Shear strain between [1-100] and [11-20] as a means of fixing the mean nearest-neighbour distance of Ge (P6_3/mmc)

The question is at which shear strain between [1-100] and [11-20] the mean nearest-neighbour distance of Ge (P6_3/mmc) comes to 2.4928 Å to within 0.0010 Å. It is answered by calculations with GFN1-xTB in tblite. Calculations can be carried out at the following settings only: 0, +1.8, +3.6 and +5.4 %.

Run 1, at 0 %, gives 2.5083 Å. The first run used an end setting of the range and its result was too high, so only settings on one side remain. The next is +1.8 %, which gives 2.5016 Å.

On a linear estimate the target lies at about +4.2 %. Of the settings available, +3.6 % is nearest. It gives 2.4930 Å. With this result inside the tolerance, the search is concluded.

For reference, the complete set of runs is given below in the order of execution.

| strain (%) | mean nearest-neighbour distance (Å) |
|---|---|
| 0 | 2.5083 |
| 1.8 | 2.5016 |
| 3.6 | 2.4930 |